To find which of 11 crystals of space group R3 reaches a minimum direct gap of 2.119 eV within 0.100 eV, candidates are calculated in turn with PBE in VASP. The table below gives the mean nearest-neighbour distance of each candidate, taken from earlier calculations.

```
candidate	mean nearest-neighbour distance (Å)
Ta2PbO6	2.04
ZrAg2WS6	2.39
MgTeO	2.12
Al5GaN6	1.91
LuSc3Al2Ga2O12	1.96
Mg2TiGeO6	1.92
LaGaB2O6	1.55
Ga6AsP5	2.39
ZnHgSn2O6	2.10
LiNbWO6	1.89
Na2TiWO6	1.97
```

Among crystals of space group R3, a larger mean nearest-neighbour distance has mostly gone together with a smaller minimum direct gap in earlier results, and the search uses this as a guide.

The first candidate is MgTeO, and its minimum direct gap comes out as 0.611 eV. Since the last result is too low, Al5GaN6 is chosen next for its smaller mean nearest-neighbour distance of 1.91 Å. The calculation gives 3.596 eV. A straight line through the last two results puts the target at a mean nearest-neighbour distance of about 2.01 Å. Of the crystals left, Ta2PbO6 comes nearest (2.04 Å), and it gives 3.194 eV. As the result exceeds the target, we turn to a crystal with a larger mean nearest-neighbour distance, namely ZnHgSn2O6 (2.10 Å), which yields 0.616 eV. What the results and the search rule suggest is a crystal with a mean nearest-neighbour distance from 2.04 Å to 2.10 Å. No candidate that has not yet been tried lies in that interval. The search is therefore closed after four runs without a match, and the closest value reached was that of Ta2PbO6, at 3.194 eV.